### Which of the films with (0001) faces has the wanted work function

Among 14 films with (0001) faces, I searched for a work function of 3.270 eV within 0.080 eV, running PBEsol in VASP 6.6.1 for one candidate at a time.

The table lists the mean nearest-neighbour distance for each candidate, from previous calculations.

```
candidate      crystal structure                     film  mean nearest-neighbour distance (Å)
CdAg3(0001)             P6_3/mmc                    7.1 Å                               2.8965
Al2Ag3(0001)                   –  12 Å, Al at the surface                               2.8155
CoNi2(0001)            CdI2 type                    6.0 Å                               2.4177
GeSb3(0001)                    –  15 Å, Ge at the surface                               2.8481
Ni3S2(0001)                  R32                   14.0 Å                               2.1990
Al(0001)                P6_3/mmc                    7.1 Å                               2.8236
Nb2WMo2(0001)               R-3m                   13.8 Å                               2.6614
FeIrRu(0001)                   –  13 Å, Fe at the surface                               2.6005
Li(0001)                       –  15 Å, Li at the surface                               3.0021
NiPtRh(0001)                   –  13 Å, Rh at the surface                               2.5361
La(0001)                P6_3/mmc                   20.5 Å                               3.5436
TiNbSi4(0001)                  –   9 Å, Ti at the surface                               2.5616
CuRu(0001)                     –   8 Å, Ru at the surface                               2.5234
Pt2Si3(0001)            P6_3/mmc                   18.0 Å                               2.4356
```

The choice is guided by earlier results for films with (0001) faces, where a larger mean nearest-neighbour distance mostly came with a smaller work function. The calculated work function of Al(0001), the first candidate, is 3.903 eV. Too high. Moving to a larger mean nearest-neighbour distance, I ran Li(0001) (mean nearest-neighbour distance 3.0021 Å) and got 3.321 eV. This crystal meets the target within the tolerance. Total: two runs.